Matching a target band gap within crystals that contain barium

Which of 8 crystals that contain barium reaches a band gap of 1.42 eV? A deviation of up to 0.08 eV is accepted. The candidates are calculated one after the other, using HSE06 in VASP.

The table lists the known mean atomic mass of each candidate.

```json
[
  {"candidate": "Ba2BiAsO6", "structure": "Fm-3m", "mean atomic mass (u)": 65.46},
  {"candidate": "BaMg2As2", "structure": "P-3m1", "mean atomic mass (u)": 67.16},
  {"candidate": "Ba2ZnAsN", "structure": "P2_1/m", "mean atomic mass (u)": 85.79},
  {"candidate": "Ba3SrNi4O8", "structure": "Imm2", "mean atomic mass (u)": 53.90},
  {"candidate": "Ba2Ca2BiAsS", "structure": "I4mm", "mean atomic mass (u)": 95.83},
  {"candidate": "Ba4SrO5", "structure": "I4/m", "mean atomic mass (u)": 71.69},
  {"candidate": "Ba2SrS3", "structure": "Immm", "mean atomic mass (u)": 76.41},
  {"candidate": "BaSnF6", "structure": "R-3m", "mean atomic mass (u)": 46.25}
]
```

For crystals that contain barium, earlier results link the mean atomic mass to the band gap. A higher mean atomic mass mostly means a smaller band gap. Candidates are chosen accordingly.

Run 1: BaMg2As2. Result: 1.71 eV. Too high. The next pick is Ba4SrO5, whose mean atomic mass is higher, at 71.69 u. It gives 3.50 eV. The rule of thumb fails for Ba4SrO5. Its result lies further from the target. Other factors besides the mean atomic mass matter. Since the value is too high, Ba2ZnAsN follows. Its mean atomic mass of 85.79 u is higher. The calculation gives 1.38 eV. This crystal matches the target of 1.42 eV. The search is complete after three runs.